Task: find the pressure that gave Y2ScAlO6 (P-6m2) a density of 4.649 g/cm³, to within 0.010 g/cm³. The calculations were done with SevenNet-l3i5 in SevenNet 0.13.0. Only 0, 3, 6 and 9 GPa were open to calculation, so the answer had to be chosen from among these values.

The first run, at 0 GPa, gave 4.417 g/cm³. At this stage the value was too low. It is known that pressure raises the density. The search therefore continued with 6 GPa, and the result was 4.573 g/cm³. The linear estimate from the last two runs was about 8.9 GPa. The closest setting available was 9 GPa, and it gave 4.645 g/cm³. With the result inside the tolerance around the target of 4.649 g/cm³, the search finished after three runs.